Aim: find the biaxial strain in the (001) plane at which Ni2Pd2Si3Ge (Pm) has a density of 7.53 g/cm³, within 0.01 g/cm³. Calculations with PBEsol in VASP 6.6.1. Only the following settings are open for runs: -1.5, 0, +1.5 and +3 %.

Starting at 0 %, the result is 7.44 g/cm³. With the value too low, -1.5 % is taken next, since stretching a crystal usually lowers its density. Obtained: 7.53 g/cm³. The target was 7.53 g/cm³, and this result is within tolerance. Done.